For Ti4CdP4S (I4/mmm), we look for the pressure that brings the volume per atom to 16.4 Å³, within 0.2 Å³. The runs are done with PBEsol in VASP 6.6.1. Runs can only be done at 0, 4, 8 and 16 GPa. Nothing in between is available.

The first run, at 0 GPa, gives 18.5 Å³. We know that pressure lowers the volume per atom. With the value so far too high, the next setting to try is 8 GPa. It gives 17.0 Å³. Not far enough yet, so the search moves on to 16 GPa, which gives 16.1 Å³. Settings 8 GPa and 16 GPa are neighbours, and their results enclose 16.4 Å³. Both miss the tolerance. The best available choice is 16 GPa, giving 16.1 Å³, while a straight line between the two results crosses the target at about 13.3 GPa.